Using UPET with PET-OMat-S, runs for LiBi (P4/mmm) at different values of share of Bi replaced by Mg are made until the longitudinal speed of sound comes within 0.200 km/s of 2.331 km/s. Of all possible settings, only 0, 25, 50, 75 and 100 % can be used in a run.

Starting point 75 % yields 4.049 km/s. Above target so far. To find out which way to go, the next run is at 25 % and gives 3.008 km/s. Not far enough yet. Continuing to 0 % yields 2.469 km/s. This meets the tolerance. Search finished.